**Finding a crystal with a given maximum zone-centre phonon frequency without LO shift among crystals of four elements**

Goal: among 9 crystals of four elements, a crystal with a maximum zone-centre phonon frequency without LO shift of 447 cm⁻¹ (within 20 cm⁻¹). Each candidate was run singly with SevenNet-0+D3(BJ) in SevenNet 0.13.0. The table below records the volume per atom of the candidates, taken from earlier calculations.

```
candidate           volume per atom (Å³)
BaHfAl2O6 (R32)                     10.8
MgSc2ZrO6 (P4/mmm)                  12.4
CaHf2PbO6 (P4/mmm)                  13.9
Mg2Zn3Cd2S7 (R3m)                   21.8
ScNbPb2O6 (P4/mmm)                  13.7
In4TeSeS2 (R3m)                     28.6
GaInCu2O4 (Pmma)                    12.6
HfPtSnSe6 (P3m1)                    23.5
Ba2TiPbO6 (P4/mmm)                  14.4
```

For crystals of four elements, earlier results showed volume per atom and maximum zone-centre phonon frequency without LO shift moving in opposite directions: where the volume per atom was larger, the maximum zone-centre phonon frequency without LO shift was mostly lower. The candidates were chosen accordingly. Run 1 was on GaInCu2O4. The maximum zone-centre phonon frequency without LO shift came to 728 cm⁻¹. Result too high. Moved to a larger volume per atom with Mg2Zn3Cd2S7 (21.8 Å³): 348 cm⁻¹. To bring the value up toward the target, a smaller volume per atom was tried: Ba2TiPbO6, at 14.4 Å³, which gave 666 cm⁻¹. The search ended without a match. The results so far and the rule guiding the search indicated that the wanted crystal should have a volume per atom between 14.4 Å³ and 21.8 Å³, but none of the untried candidates fell in that range. The closest result was that of Mg2Zn3Cd2S7, at 348 cm⁻¹.